## BaO (rock salt): band gap against pressure

Question: at which pressure does the band gap of BaO (rock salt) reach 3.107 eV, within 0.010 eV? We answer this with G0W0@PBEsol calculations in VASP. The geometries come from an earlier relaxation with PBEsol. Only the settings 0, 1.5, 3 and 6 GPa are available for runs.

We start at 0 GPa. The result is 3.220 eV. The opening run used one end of the settings. Its value is above what we want. Only the settings on one side can help now. With 1.5 GPa, the result is 3.147 eV. The last two runs suggest, by a straight line, a setting of about 2.3 GPa. The closest we can use is 3 GPa. It gives 3.072 eV. None of the available settings hits the target of 3.107 eV. It sits between the results for the adjacent settings 1.5 GPa and 3 GPa. Both are outside the tolerance. Of the two, 3 GPa is closer, with 3.072 eV. Linear interpolation reaches the target at about 2.3 GPa.